Which of 11 crystals of three elements has a shear modulus of 103.16 GPa, within 3.00 GPa? We calculate the shear modulus one candidate at a time with MACE-MPA-0 in MACE. Earlier calculations give the volume per atom of each candidate, listed below.

| candidate | structure | volume per atom (Å³) |
|---|---|---|
| LaYSb2 | R-3m | 32.545 |
| MgZn3O4 | P4/mmm | 10.073 |
| RuPbO4 | P-42_1m | 12.974 |
| AlCuIr | Imma | 14.490 |
| Zn8Se3S5 | P3m1 | 21.518 |
| FePdPt2 | P4/mmm | 14.899 |
| FeMoSi2 | P2_1 | 13.002 |
| Co5Ru3Si8 | Cm | 12.495 |
| HfNiGe | half-Heusler | 16.741 |
| Mg2NiO3 | Immm | 9.611 |
| SrMgO4 | P2_1/c | 12.540 |

We let earlier results for crystals of three elements guide the choice. In those, the ones with a larger volume per atom mostly have a lower shear modulus.

1. For LaYSb2, the first candidate, we obtain 32.35 GPa.
2. We need to go up, so we try a smaller volume per atom: HfNiGe at 16.741 Å³, which gives 74.26 GPa.
3. With the result below the target, the next choice is MgZn3O4, which has a smaller volume per atom of 10.073 Å³. Its result is 74.95 GPa.
4. Too low. We move to Mg2NiO3, whose volume per atom is smaller at 9.611 Å³, and get 101.69 GPa.

That meets the target of 103.16 GPa, and this crystal is the one we were after.